For TaNbCN (Cm), where does the lattice parameter b hit 2.976 Å, to within 0.001 Å, as we vary the pressure? We find out with PET-OMAD-S in UPET 0.3.1. We're limited here, because the only settings available for a run are 0, 1.5, 3, 4.5 and 6 GPa.

First we try 0 GPa. That gives 2.978 Å. What we have so far is too high. Physics helps here: pressure usually shortens the lattice parameters. Following that, the next setting is 1.5 GPa, and it gives 2.972 Å. So 0 GPa and 1.5 GPa sit next to each other in the list of settings, and the target, 2.976 Å, falls between their results, yet neither is close enough. The best we can do is 0 GPa, which gives 2.978 Å. Drawing a straight line between the two results, the target would be reached at about 0.5 GPa.